Calculations with PBEsol in VASP were used to find the biaxial strain in the (0001) plane at which the minimum direct gap of BaHfSi3O9 (P-6c2) is 4.88 eV, within 0.02 eV. There are no runs outside -0.8, 0, +0.8 and +1.6 %, so intermediate settings cannot be checked.

The initial calculation at 0 % gives 4.97 eV. Above the target, and one run cannot tell which way to move. At +1.6 %: 4.75 eV.

A straight-line estimate through the last two runs gives about +0.65 %. Running the nearest setting, +0.8 %, yields 4.87 eV. This meets the target within the tolerance. Total: three runs.

The full list of runs, in order of execution:

```
strain (%),minimum direct gap (eV)
0,4.97
1.6,4.75
0.8,4.87
```